Which of the crystals of space group P3m1 that contain carbon has the wanted formation energy

One of 12 crystals of space group P3m1 that contain carbon is to be found whose formation energy is 0.497 eV/atom, to within 0.060 eV/atom. PBEsol calculations in VASP treat one candidate at a time. From earlier calculations, the candidates have the following volumes per atom:

| candidate | volume per atom (Å³) |
|---|---|
| SiPbC2 | 14.0 |
| Zr4Hf2CO5 | 11.8 |
| SrZn2CO | 14.3 |
| Si5SnPbC5 | 13.9 |
| Si3SnPbC3 | 15.8 |
| Zn3TeC | 16.2 |
| NbSnPbC | 20.9 |
| TiTa3Nb4C4 | 13.6 |
| W2Si3C5 | 11.3 |
| Zr2TaSi3C6 | 12.8 |
| ZrTaCN | 11.7 |
| Hf3Ti2W3C4 | 13.7 |

Earlier results for crystals of space group P3m1 that contain carbon show that those with a larger volume per atom mostly have a higher formation energy. This guides the choice.

First candidate: SrZn2CO, with -0.485 eV/atom.

The result is below the target. A larger volume per atom is needed, so Zn3TeC (16.2 Å³) comes next and gives 0.457 eV/atom.

This is the crystal sought, and the search stops here after two runs.